Finding the thickness of a film with (110) faces that gives LiAlH4 (P-43m) a chosen electron affinity

Suppose we need the electron affinity of LiAlH4 (P-43m) to be 2.78 eV, within 0.04 eV. We find the thickness of a film with (110) faces that achieves this by calculating with AM05 in SIESTA 5.4.2 at one setting after another. Before these calculations, the structures had been relaxed with another method, PBEsol. Only a fixed set of settings is available for the runs, namely 5.7, 8.5, 11.3 and 14.2 Å.

We begin at 5.7 Å and obtain 2.32 eV.

With the starting setting at one extreme and its result too low, the remaining options all lay in one direction. Following that direction, 8.5 Å was run next and gave 2.80 eV.

This result meets the target within the tolerance, so we stopped the search at this point.